# Selection from crystals of 5 elements by formation energy

The question was which of 12 crystals of 5 elements has a formation energy of -0.5454 eV/atom, within 0.1000 eV/atom. The formation energy was calculated with PBE in VASP 6.6.1, for one candidate at a time.

The volume per atom of each candidate is known from earlier calculations and is listed below.

```
candidate      structure  volume per atom (Å³)
Ba4TaNbAl2O12     I4/mmm                13.265
BaSrTiSnO6          Pmm2                13.642
CsRbTl2Bi4O8          C2                24.805
ZnCdHg4Te4S2        P3m1                32.148
BaZrHfPbO6          Pmmm                14.752
AlGaIn2Cd2O8        C2/m                12.884
Y3ZnTlAs3P           R3m                32.115
Mn2CoCuGeSn        P-6m2                14.186
Zr2HfSnPb4O12       I4mm                14.653
Y2Al2GaInN6           P1                13.826
Al2Ga2As2PN           Pm                19.596
Al2GaInPN3            Pm                15.667
```

Among crystals of 5 elements, earlier results indicate that the formation energy is mostly higher where the volume per atom is larger. This served as a guide in the search. The first candidate taken was CsRbTl2Bi4O8, and its formation energy came out as -1.1527 eV/atom. To bring the result up, Y3ZnTlAs3P was taken next, as its volume per atom of 32.115 Å³ is larger. It gave -0.7833 eV/atom. Too low a result was obtained, and the next candidate, ZnCdHg4Te4S2, was picked for its larger volume per atom of 32.148 Å³. Its result is -0.2289 eV/atom. The search has been stopped without a match. From the results so far and the rule that guided the search, the wanted crystal should have a volume per atom between 32.115 Å³ and 32.148 Å³, but none of the untried candidates falls in that range. The closest result was that of Y3ZnTlAs3P, with -0.7833 eV/atom.